**Volume per atom of CaZrAl2O6 (R32) as a function of pressure**

The pressure is sought at which the volume per atom of CaZrAl2O6 (R32) comes to 9.73 Å³, to within 0.01 Å³. Runs use PBEsol with VASP 6.6.1. The entries for this crystal cover 0, 1.5, 3 and 4.5 GPa and no other settings.

A first calculation at 0 GPa yields 9.80 Å³.

The value so far is too high. Since pressure lowers the volume per atom, the next run uses 1.5 GPa, which gives 9.73 Å³.

This satisfies the tolerance. No more settings are tried.